The band gap of 9 crystals of space group C2 is computed candidate by candidate at the PBE+D3(BJ) level in the unnamed code until a value of 1.48 eV within 0.07 eV is obtained.

For each candidate, the formation energy obtained in earlier calculations is summarised in the table below.

| candidate | formation energy (eV/atom) |
|---|---|
| Li3AlGa2S6 | -1.0186 |
| MgTiP2Se6 | -0.5400 |
| LuYCl6 | -2.4009 |
| PtSeS | -0.4183 |
| Bi4Se3O3 | -0.6788 |
| NbI2O | -1.5100 |
| Sb4S3O3 | -0.7367 |
| SeS5 | -0.0639 |
| MgTiP2Te6 | -0.2462 |

In previous results for crystals of space group C2, the formation energy and the band gap tend to move in opposite directions, so a higher formation energy is taken to indicate a smaller band gap when candidates are selected.

The first candidate, LuYCl6, yields a band gap of 4.62 eV. Since this result is too high, a crystal with a higher formation energy is selected next: Sb4S3O3, with -0.7367 eV/atom, which gives 1.49 eV. This result is within the tolerance, so this crystal was identified as the one sought.